Screening crystals that contain lithium for a target Debye temperature

Our goal is a crystal with a Debye temperature of 267.75 K, within 9.00 K, among 9 crystals that contain lithium. With PET-OMAD-S in UPET, we calculate one candidate at a time until we find one.

Before starting, we gather the volume per atom of each candidate from earlier calculations in the following table.

<table>
<tr><th>candidate</th><th>volume per atom (Å³)</th></tr>
<tr><td>Li8TeS3 (Pm-3m)</td><td>16.756</td></tr>
<tr><td>LiTaO3 (R-3)</td><td>11.104</td></tr>
<tr><td>Li2NbF6 (P-31m)</td><td>10.770</td></tr>
<tr><td>CsLi3F4 (Pm-3m)</td><td>16.317</td></tr>
<tr><td>Li3PSe2S2 (Fmm2)</td><td>20.699</td></tr>
<tr><td>Li2CuGe (F-43m)</td><td>12.686</td></tr>
<tr><td>LiCdSn (P6_3/mmc)</td><td>21.757</td></tr>
<tr><td>Li2Al2Te3Se (C2)</td><td>27.674</td></tr>
<tr><td>Li9Bi2Sb (Immm)</td><td>17.931</td></tr>
</table>

The choice of candidates is guided by earlier results for crystals that contain lithium, in which a larger volume per atom mostly comes with a lower Debye temperature.

We start with LiCdSn, whose Debye temperature comes out as 184.65 K. The result lies below the target. Following the rule of thumb, we pick a crystal whose volume per atom is smaller, namely Li8TeS3 (16.756 Å³), and obtain 430.95 K. A straight line through the last two results puts the target at a volume per atom of about 20.070 Å³. Of the candidates left, Li3PSe2S2 is closest, at 20.699 Å³. It gives 226.04 K. A straight line through the last two results puts the target at a volume per atom of about 19.896 Å³. Nearest remaining: Li9Bi2Sb (17.931 Å³), which gives 262.59 K. With this result the search is over, because this crystal is the one being sought.